### Selecting among crystals of two elements by their density

The question addressed here is which of 12 crystals of two elements reaches a density of 6.1 g/cm³, allowing a deviation of 0.4 g/cm³. Candidates were calculated singly with PBE in VASP.

The mean atomic mass is available for all candidates and is tabulated here.

```
candidate            mean atomic mass (u)
Ta5Si (I422)                          155
Ga2B3 (R-3m)                           34
W5B (P6/mmm)                          155
PtAs (rock salt)                      135
TlPt (P6/mmm)                         200
GaSb3 (P4/mmm)                        109
YbH3 (Fm-3m)                           44
ZrSb3 (P6_3/mmc)                      114
AsSe2 (R-3m)                           78
Si2Br (cubic Laves)                    45
NaCa2 (cubic Laves)                    34
Fe3Pb (Fm-3m)                          94
```

Earlier results for crystals of two elements show that those with a higher mean atomic mass mostly have a higher density. This tendency guides the choice of the next candidate.

Starting with PtAs, the result is 12.5 g/cm³.

The next candidate is Si2Br, selected for its lower mean atomic mass of 45 u, since the previous value was too high. Its result is 3.9 g/cm³.

The last two results define a straight line. It reaches the target at a mean atomic mass of about 68 u. Among those left, AsSe2 is closest, at 78 u, and gives 5.3 g/cm³.

Linear estimate from the last two results: a mean atomic mass of about 97 u. The closest remaining candidate is Fe3Pb, at 94 u. It gives 11.5 g/cm³.

With four runs completed, the search is closed without a result. The wanted crystal is expected to have a mean atomic mass somewhere between 78 u and 94 u, according to the results and the rule followed throughout, and no untried candidate meets this condition. The closest value was 5.3 g/cm³, found for AsSe2.